Goal: among 11 crystals that contain oxygen, one with a minimum direct gap of 4.37 eV, within 0.10 eV. Candidates run one by one with PBEsol in the unnamed code.

Earlier calculations give the formation energy of each candidate:

```
candidate,structure,formation energy (eV/atom)
LuTaO4,C2/c,-3.29
Ba3HfTi2O9,P-3m1,-3.29
ZrTiSn2O6,R3m,-2.43
TiSnPb2O6,P2_1/c,-1.91
ZrHfO4,P-4m2,-3.51
YTaO4,Pmn2_1,-3.15
ZrHfTi2O8,Cm,-3.30
Rb3As5O9,P31m,-1.45
NaCoO2,R-3m,-1.37
LiTaO3,R-3c,-2.75
Ce2CdSnO6,R3,-2.37
```

Among crystals that contain oxygen, a higher formation energy has mostly gone with a smaller minimum direct gap in earlier results. The choice follows this.

LuTaO4 first: 4.11 eV. The result is too low, so ZrHfO4 follows, its formation energy lower at −3.51 eV/atom. Result 4.32 eV. This crystal lies within tolerance of the target, and the search is complete.